The question for BeSO4 (I-4) is at which pressure its band gap reaches 7.416 eV, within 0.030 eV. We answer it with PBE calculations in VASP. The calculations can be done at 0, 4, 8, 12 and 16 GPa and at no other settings.

The first run, at 0 GPa, gives 6.928 eV. The first run already used the setting at the end of the range, and its value came out too low. Only settings on one side remain, so the next run used 4 GPa, which gave 7.159 eV. Taking a straight line through the last two runs, we expect the target near 8.5 GPa. The run at 8 GPa, the nearest setting available, gives 7.335 eV. The direction was right, but the step was too short. At 16 GPa, further along, the result is 7.494 eV. A linear estimate from the two most recent runs gives about 12.1 GPa. The nearest available setting is 12 GPa, which yields 7.419 eV. This lies close enough to the target value of 7.416 eV, so no further runs are needed.